## Search over the biaxial strain in the (001) plane for a desired mean nearest-neighbour distance of Ba3Ti2SnO9 (Cmmm)

For Ba3Ti2SnO9 (Cmmm), the aim is a mean nearest-neighbour distance of 2.163 Å within 0.002 Å. The biaxial strain in the (001) plane is varied, and each setting is calculated with MACE-MPA-0 in MACE 0.3.16. We were able to run the calculations at -3, -2, -1 and 0 %, and at no other settings.

A first calculation at 0 % gives a value of 2.175 Å.

Because stretching a crystal usually moves its atoms apart, a result that is too high tells us which side of the range to try next. We therefore choose −2 % and obtain 2.151 Å.

Drawing a straight line through the two most recent points gives roughly −1.0 % for the target. The closest setting we can use is −1 %, and it yields 2.164 Å.

The result is close enough to the target of 2.163 Å, and the search stops after three runs.